Searching crystals that contain sulfur for a wanted band gap

Which of 9 crystals that contain sulfur has a band gap of 4.35 eV, within 0.10 eV? The band gap is calculated with PBEsol0 in VASP 6.6.1, one candidate at a time. Structures were not relaxed with the method used here but earlier, with LDA.

Each candidate's mean atomic mass is given below. It does not need to be calculated:

| candidate | structure | mean atomic mass (u) |
|---|---|---|
| Pb2SeS | C2/m | 131.4 |
| Pb2SeS | R-3m | 131.4 |
| Pb2SeS | C2/c | 131.4 |
| SiS2 | I-42d | 30.7 |
| AlGa2InS6 | R3 | 47.4 |
| Zn5CdS6 | P3m1 | 52.6 |
| Pb2SeS | P-1 | 131.4 |
| ZnCu2SiS4 | I-42m | 43.6 |
| Ge4Te2SeS | C2/m | 82.1 |

In earlier results for crystals that contain sulfur, crystals with a higher mean atomic mass mostly show a smaller band gap. That is the rule used here to select candidates.

First, Ge4Te2SeS is calculated, giving 0.83 eV. That is too low, so the next candidate should have a lower mean atomic mass: SiS2, with 30.7 u. It gives 4.40 eV. Since the result lies within the tolerance, the search is over and this crystal is the one sought.